CO2 (Pa-3): pressure needed for a chosen band gap

For CO2 (Pa-3), the pressure is varied until the band gap is 7.482 eV within 0.030 eV. Each run is an LDA calculation in PySCF. The crystal structures had been relaxed with HSE06+D3 before these calculations. Calculations are available at 0, 2, 4 and 8 GPa and at no other settings.

The first run, at 4 GPa, gives 7.694 eV.

That is too high, and one run does not show which way to go, so a second run is made at 0 GPa. It gives 8.069 eV.

The last two runs give a linear estimate of about 6.3 GPa. Nearest available: 8 GPa, with 7.465 eV.

This is within the tolerance, so the search ends.